For ZnSiP2 (I-42d), we searched for the share of P replaced by As yielding a Debye temperature of 410 K within 6 K, with each run calculated at the PET-OMAD-S level in UPET 0.3.1. Runs can be carried out only at 0, 25, 50, 75 and 100 %, with no intermediate settings.

Starting at 25 %, we obtain 446 K. With the value above the target and only one point available, we added a run at 0 %, which yields 488 K.

The linear estimate based on the last two runs is about 46 %, and the closest setting that can be used, 50 %, gives 411 K. This agrees with the target of 410 K within the tolerance, and the search therefore ends here.